Our aim was to tune the pressure until the lattice parameter c of MgHgTe10 (C2/m) came within 0.010 Å of 8.797 Å. All runs were done in GPAW with PBEsol. The runs were limited to 0, 1, 2 and 4 GPa, so no other settings were available to us.

At 0 GPa, the result is 8.980 Å.

Our current value is too high. From physics we expect that pressure usually shortens the lattice parameters. Following that, we chose 2 GPa, and it gave 8.802 Å. That lies within the tolerance of the target, so no more runs are needed.